Selecting from crystals of space group P4/mmm by formation energy

Among 13 crystals of space group P4/mmm, we looked for a formation energy of −2.79 eV/atom, within 0.10 eV/atom. The formation energy was computed with PBEsol in SIESTA for one candidate at a time. The table gives the mean atomic mass, known beforehand for all candidates.

| candidate | mean atomic mass (u) |
|---|---|
| Fe6PdPt | 79.6 |
| Sr2NbFeO6 | 42.0 |
| KScSn2O6 | 41.7 |
| ScHF2 | 21.0 |
| LiZr2AlO6 | 31.2 |
| Ta2NbVC4 | 69.2 |
| KZn4As3 | 65.7 |
| Li5HfAs2N | 41.9 |
| Al5AgWMo | 65.3 |
| Al5Ag | 40.5 |
| Nb2SiN | 57.0 |
| Fe9CoPd2 | 64.5 |
| Cs2FeAgCl6 | 64.2 |

We guided the choice by a trend seen in earlier results for crystals of space group P4/mmm. Those with a higher mean atomic mass mostly show a higher formation energy. Al5AgWMo was calculated first. It gives −0.08 eV/atom. To lower the result, we chose ScHF2, whose mean atomic mass is lower (21.0 u). This gives −2.82 eV/atom. It is therefore the crystal we were looking for. The search took two runs.